To see where the minimum direct gap of Si (P6_3/mmc) comes to 0.553 eV within 0.040 eV, I varied the biaxial strain in the (0001) plane and calculated each case with optB86b-vdW in VASP 6.6.1. Of all the settings, only 0, +1.5, +3 and +4.5 % are open to me for runs.

At 0 %, the first result was 1.062 eV. The value from my first run was too high, and that run had used the last setting available in that direction. That left one side only, so I tried +3 % and got 0.535 eV. That falls within the tolerance, so I did not need further runs. It took two runs in all. Interpolating between the runs, exactly 0.553 eV would be reached at about +2.90 %.